**Determination of the biaxial strain in the (001) plane that sets the strain normal to the plane of TiWO5 (Pm)**

This section determines the biaxial strain in the (001) plane for which TiWO5 (Pm) has a strain normal to the plane of 1.7 %, with a tolerance of 0.1 %. The calculations were done with VASP 6.6.1 at the r2SCAN level. Permitted settings for the runs: -2, -1, +1 and +2 %.

At +1 %, the calculated value is -0.6 %. The current result is too low. Since a crystal that is stretched in a plane usually gets thinner across it, the next run uses -1 %, on the side this indicates. It gives 0.8 %. The linear estimate is -2.3 %. The next run is therefore at -2 %, and it gives 1.7 %. This is within the tolerance, and the search ends.